My question here is which of 8 crystals of three elements reaches a density of states near the Fermi level of 0.23 states/eV per atom, with a tolerance of 0.03 states/eV per atom. I answered it by calculating candidates one after another with PBEsol in Quantum ESPRESSO. The atomic positions and cell shapes are those obtained by an earlier relaxation with rev-vdW-DF2.

I list here the mean atomic mass of the candidates, a quantity already available for all of them.

```
candidate  structure  mean atomic mass (u)
B3SbN4          Pmm2                  26.3
AlBP2           C2/m                  24.9
Cr2TeSe         P4mm                  77.6
WAsBr          P-6m2                 112.9
CoSO            P3m1                  35.7
CdSiF6        P4/mmm                  31.8
MoAsBr         P-6m2                  83.6
PtMoTe4        P-6m2                 133.6
```

In earlier results for crystals of three elements, the mean atomic mass and the density of states near the Fermi level have mostly risen together, a higher mean atomic mass going with a higher density of states near the Fermi level. I follow this trend in picking the next candidate.

The search starts with MoAsBr. Its density of states near the Fermi level is 0.94 states/eV per atom. As the value is too high, I went on to AlBP2, whose mean atomic mass of 24.9 u is lower. The calculation gives 0.26 states/eV per atom. This crystal is the one sought, and two runs were enough to find it.